**Target lattice parameter b for Si7GeSn2 (Cm): a search over share of Si replaced by B**

The aim is to find the share of Si replaced by B at which Si7GeSn2 (Cm) has a lattice parameter b of 3.927 Å, to within 0.010 Å. I use GFN1-xTB in tblite 0.8.0. The settings I can compute are limited to 0, 3.57, 7.14 and 14.29 %.

The first run, at 0 %, gives 4.073 Å. My first run used the setting at one end of the range, and its result came out too high. That leaves only settings on one side, so I ran 3.57 % next, which gives 4.003 Å. A linear estimate from the two latest runs gives about 7.4 %. The closest setting I can use is 7.14 %. It gives 3.926 Å. The value is close enough to 3.927 Å, so I end the search after three runs.